The thickness of a film with (010) faces is varied until the density of states near the Fermi level of Ta2WCN2 (Amm2) lies within 0.030 states/eV per atom of 0.455 states/eV per atom. The density of states near the Fermi level is obtained with r2SCAN in the unnamed code. Only the settings 4.4, 8.8, 13.2 and 17.5 Å are available for calculation.

At 4.4 Å, the first run yields 0.793 states/eV per atom. A value that is too high at the end of the range leaves only one direction open. This was the case for the first run. The next run used 8.8 Å. The calculation gave 0.450 states/eV per atom. This result matches the target of 0.455 states/eV per atom within the tolerance. The search ends here, after two runs.